We want to find the pressure at which Mg2Si (antifluorite) has a phonon-limited electron mobility at 300 K of 604.85 cm²/(V s), allowing 10.00 cm²/(V s) either way. Each run is a calculation with PBEsol in Quantum ESPRESSO. The mobility also draws on other calculations: HSE06 bands from VASP, and GGA electron–phonon couplings from Quantum ESPRESSO. Runs are available at 0, 1.5, 3 and 4.5 GPa and at no other settings.

A first calculation at 0 GPa yields 520.38 cm²/(V s). The value from the first run, made at the end of the range, is too low. The remaining settings all lie on one side, so 3 GPa comes next. It yields 667.16 cm²/(V s). A straight line through the last two runs reaches the target at about 1.7 GPa. The nearest available setting is 1.5 GPa, which gives 598.25 cm²/(V s). This result is close enough to the target, so the search stops after three runs.